Looking among 11 films that contain strontium for an electron affinity of 1.29 eV within 0.10 eV. Electron affinity is calculated for one candidate at a time, with HSE06@PBE in GPAW. Before these runs, each structure was relaxed with PBEsol. Earlier calculations give the band gap of each candidate:

| candidate | crystal structure | film | band gap (eV) |
|---|---|---|---|
| SrBiSbO6(11-20) | P312 | 10.9 Å | 2.77 |
| SrPbF4(11-20) | R-3m | 4.1 Å | 6.48 |
| SrMoSnO6(11-20) | P312 | 10.7 Å | 3.49 |
| Sr2MgH5I(10-10) | – | 9 Å, I at the surface | 3.02 |
| BaSrO4(100) | Pmn2_1 | 5.1 Å | 3.87 |
| SrS(001) | rock salt | 14.9 Å | 3.50 |
| Sr2MgB2S6(100) | C2/m | 14.5 Å | 2.56 |
| BaSrSnO4(001) | – | 13 Å, Sr at the surface | 4.15 |
| SrCa2F6(10-10) | P-3m1 | 6.8 Å | 8.05 |
| Sr2MgH5Br(10-10) | – | 9 Å, Br at the surface | 3.23 |
| Ba3Sr2S5(110) | – | 11 Å, Sr at the surface | 2.66 |

Earlier results for films that contain strontium show that those with a larger band gap mostly have a smaller electron affinity. This guides the choice.

Run 1 is SrMoSnO6(11-20), with electron affinity at 4.76 eV.

To bring the result down, SrCa2F6(10-10) was tried, having a larger band gap of 8.05 eV. It gives 1.32 eV.

That meets the target. The search ends with this crystal after two runs.